What we want is the strain along [0001] under uniaxial stress at which Al4Pt3Ir (R3) has a transverse strain of 0.4 %, give or take 0.1 %. To find it, we run PBEsol calculations in VASP 6.6.1. Before guessing, remember that the setting can only be -2, -1, +1 and +2 %, because those are the runs we are able to do.

We start at +1 % and get -0.3 %.

We are too low at this point. The physics helps here: a crystal that is stretched in one direction usually shrinks across it. So we move to -1 %, and that gives 0.4 %.

That is within the tolerance, so we stop.